Wanted is the share of Se replaced by S at which the formation energy of WMoSe4 (single layer) comes to −0.6179 eV/atom, give or take 0.0100 eV/atom. The answer comes from calculations with PBE in Quantum ESPRESSO 7.5. Runs are possible only at 0, 25, 50, 75 and 100 %.

The search starts at 75 %. The result is −0.8007 eV/atom.

The value is too low. A single run gives no direction, so the next try is at 25 %. The result is −0.6781 eV/atom.

Joined by a straight line, the last two runs reach the target at about 0 %. So the next run is at 0 %, the nearest setting available. It gives −0.6201 eV/atom.

The run at 0 % gives −0.6201 eV/atom, which meets the target. The search took three runs.

All runs are listed below in the order they were made.

```
share replaced (%),formation energy (eV/atom)
75,-0.8007
25,-0.6781
0,-0.6201
```